**Finding the share of Zn replaced by Pd that gives ZnCu (R-3m) its wanted volume per atom**

This search asks at which share of Zn replaced by Pd ZnCu (R-3m) reaches a volume per atom of 12.70 Å³, within 0.05 Å³. Quantum ESPRESSO with PBEsol supplies the values. The available runs use 0, 33.3, 66.7 and 100 %, and nothing lies in between.

The first run, at 33.3 %, gives 12.55 Å³. This is too low, and a single run does not show which way to go. A second run at 66.7 % gives 12.78 Å³. The search ends without a setting that fits. The results for the neighbours 33.3 % and 66.7 % enclose the target of 12.70 Å³, but each misses it by more than the tolerance. The best available choice is 66.7 %, which gives 12.78 Å³, while a straight line between the two points reaches 12.70 Å³ at about 55 %.